# Finding a crystal with a given volume per atom among crystals of the NiAs type

Goal: a volume per atom of 30.5 Å³ (tolerance 0.6 Å³) among 10 crystals of the NiAs type. Method: SCAN in GPAW, one candidate per run. Known mean atomic mass of the candidates:

| candidate | mean atomic mass (u) |
|---|---|
| SiGe | 50.36 |
| PtBi | 202.03 |
| BeSe | 43.99 |
| PdSb | 114.09 |
| NiSe | 68.83 |
| PbTe | 167.40 |
| NbN | 53.46 |
| AlAs | 50.95 |
| BaPt | 166.21 |
| LiCl | 21.20 |

Earlier results for crystals of the NiAs type link the two properties: a higher mean atomic mass mostly means a larger volume per atom. I pick the candidate accordingly.

Starting candidate: AlAs, result 18.0 Å³. The result is below the target. Next came BaPt, with a higher mean atomic mass of 166.21 u, which gave 30.3 Å³. This is the crystal the search was meant to find, and no further candidates need checking.